**Band gap of HfSi2GeO8 (Pmmm) as a function of pressure**

The question here is at which pressure the band gap of HfSi2GeO8 (Pmmm) reaches 2.40 eV, within 0.01 eV. We answer it with calculations using r2SCAN in GPAW. Calculations are available only at the following settings: 0, 5, 10 and 20 GPa.

At 0 GPa, the first run gives 2.34 eV.

The first run was made at an extreme setting, and the result was below the target. Only one side of the range is left to try. With 5 GPa the value is 2.40 eV. The result lies within the tolerance, and no further runs are needed.